Search over 12 crystals with the rock-salt structure for an electronic permittivity of 5.243, within 0.100. One PBE calculation per candidate, run in VASP 6.6.1.

Earlier calculations give the minimum direct gap of each candidate:

<table>
<tr><th>candidate</th><th>minimum direct gap (eV)</th></tr>
<tr><td>AlN</td><td>5.40</td></tr>
<tr><td>CsF</td><td>5.54</td></tr>
<tr><td>LiBr</td><td>4.93</td></tr>
<tr><td>CaSe</td><td>2.99</td></tr>
<tr><td>CsCl</td><td>4.84</td></tr>
<tr><td>YbS</td><td>2.90</td></tr>
<tr><td>LiCl</td><td>6.29</td></tr>
<tr><td>CsBr</td><td>4.26</td></tr>
<tr><td>TlCl</td><td>2.56</td></tr>
<tr><td>TlI</td><td>2.22</td></tr>
<tr><td>NaI</td><td>3.57</td></tr>
<tr><td>SrO</td><td>3.39</td></tr>
</table>

Among crystals with the rock-salt structure, a larger minimum direct gap has mostly gone with a lower electronic permittivity in earlier results. The search uses this to pick candidates. Starting with LiBr: 3.419. To bring the value up, YbS is chosen for its smaller minimum direct gap (2.90 eV). Result: 5.178. The result is close enough to 5.243, and the search ends with this crystal.